Finding the biaxial strain in the (10-10) plane that gives Co2NiRuSi8 (R3m) the required density

To find the biaxial strain in the (10-10) plane that gives Co2NiRuSi8 (R3m) a density of 5.12 g/cm³ (within 0.01 g/cm³), we ran a series of PET-OMat-S calculations in UPET. Keep in mind that the calculations are available at -2, -1, 0, +1 and +2 % and at no other settings.

The first run, at 0 %, gives 5.14 g/cm³.

The current value is too high, and stretching a crystal usually lowers its density. This points to +1 % as the next setting. The run gives 5.09 g/cm³. The target of 5.12 g/cm³ is bracketed by 0 % and +1 %, two neighbouring settings, and no available setting hits it within the tolerance. We report 0 % as the closest, at 5.14 g/cm³. Drawing a straight line between the two results gives a crossing at about +0.4 %.